Sought is the biaxial strain in the (100) plane that brings the volume per atom of Sc3In2N5 (Immm) to 11.99 Å³, to within 0.04 Å³, as calculated with PBEsol in the unnamed code. Runs can be done only at -1.5, 0, +1.5 and +3 %.

The first run, at +3 %, gives 12.27 Å³. Next step: 0 %, chosen because the value is too high and stretching a crystal usually gives it more volume. This run gives 11.73 Å³. From the last two runs, a linear estimate gives about +1.4 %. Of the settings available, +1.5 % is nearest: 12.00 Å³. Since this lies within the tolerance of the target value, no further runs are needed.